This brief records a search for the pressure that brings the lattice parameter a of GaInCu2O4 (P-3m1) to 3.11 Å, to within 0.01 Å, using PBEsol as implemented in VASP. Results can be obtained at 0, 3, 6, 9 and 12 GPa. Intermediate or additional settings are not available.

The run at 0 GPa returns 3.14 Å. At this stage the result is too high. It is known that pressure usually shortens the lattice parameters. The search therefore moves to 6 GPa, where the value is 3.08 Å. The straight line through the previous two results meets the target at about 3.0 GPa. Taking the nearest available setting, 3 GPa, the value obtained is 3.11 Å. With this result inside the tolerance, the search stops.